### Value of the biaxial strain in the (0001) plane for a chosen volume per atom in Nb2CN (P3m1)

For Nb2CN (P3m1), the biaxial strain in the (0001) plane is sought at which the volume per atom comes to 13.20 Å³ within 0.01 Å³. The runs use PBEsol in VASP 6.6.1. Calculations are available only at the following settings: -1.5, 0, +1.5 and +3 %.

The search begins at 0 %, with a result of 13.34 Å³. Because stretching a crystal usually gives it more volume and the value so far is too high, -1.5 % is the setting to try next. It gives 13.20 Å³. With this value inside the tolerance, the search is complete after two runs.